# Finding the right share of C replaced by B for a chosen lattice parameter b in Ti3NbC4 (Pmmm)

We look for the share of C replaced by B that gives Ti3NbC4 (Pmmm) a lattice parameter b of 4.352 Å, within 0.002 Å. Each run is a PBEsol calculation in VASP 6.6.1. Runs were possible at a fixed set of settings only. These were 0, 6.25, 12.5 and 25 %.

The first run is at 0 %. It gives 4.335 Å. A value that is too low at an end of the range leaves just one direction to go. So the search moves to 12.5 %. This run gives 4.355 Å. The runs at 0 % and 12.5 % bracket the target. The next run is at 6.25 %, between them. The result is 4.346 Å. No setting hits the target. 6.25 % and 12.5 % sit next to each other, and their results bracket 4.352 Å. Both miss by more than the tolerance allows. 12.5 % comes closest, at 4.355 Å. Drawing a straight line between them puts the target near 10.4 %.